## Search among crystals that contain oxygen by density of states near the Fermi level

Using SIESTA 5.4.2 and PBE, the density of states near the Fermi level of 10 crystals that contain oxygen is calculated one candidate at a time until a value of 0.413 states/eV per atom within 0.020 states/eV per atom is found. The calculations were performed on structures relaxed in advance with LDA.

For every candidate, the mean atomic mass is available in advance, as listed here.

```
candidate,mean atomic mass (u)
Ca2TaSnO6 (P4/mmm),47.58
Ba2TaRuO6 (Fm-3m),65.27
IrWO4 (Cmmm),73.34
Li2InFeO4 (I-4m2),31.07
Ba2TaFeO6 (P4/mmm),60.74
TiNbO4 (P-4m2),34.13
BaSrCuO3 (Imm2),56.08
HfTiFe2O6 (R3),43.40
SrCaRu2O6 (I-42m),42.58
BaLaFe2O6 (Fm-3m),48.39
```

Among crystals that contain oxygen, a higher mean atomic mass has mostly gone with a lower density of states near the Fermi level in earlier results. The choice of candidate is guided by this. A value of 0.334 states/eV per atom is calculated for the first candidate, Ba2TaRuO6. As the last value lies below the target, Ba2TaFeO6, with a lower mean atomic mass of 60.74 u, follows. It yields 0.248 states/eV per atom. A step away from the target is seen for Ba2TaFeO6, against the rule of thumb. The mean atomic mass is thus not all that matters. The search is resumed. A lower mean atomic mass is sought because the last value is too low. The candidate BaLaFe2O6 (48.39 u) is taken and gives 0.313 states/eV per atom. With the result too low, HfTiFe2O6 is calculated next, as its mean atomic mass of 43.40 u is lower. The value obtained is 0.493 states/eV per atom. By linear estimate, the target corresponds to a mean atomic mass of about 45.62 u. The next candidate is therefore Ca2TaSnO6, whose mean atomic mass is 47.58 u. It gives 0.402 states/eV per atom. This result is close enough to 0.413 states/eV per atom, and the crystal is taken as the one sought. In total, five runs were made.